The biaxial strain in the (010) plane at which YGa9In2N12 (P1) reaches a target density

At which biaxial strain in the (010) plane does the density of YGa9In2N12 (P1) reach 6.27 g/cm³, within 0.02 g/cm³? MACE-MPA-0 calculations in MACE answer this. The set of possible settings consists of -3, -1.5, 0, +1.5 and +3 % and nothing in between.

We start at 0 % and obtain 6.03 g/cm³.

We know that stretching a crystal usually lowers its density. With the current value too low, this points to -3 %, which yields 6.27 g/cm³.

We accept this result, since it falls within the tolerance around the target 6.27 g/cm³. The search ends after two runs.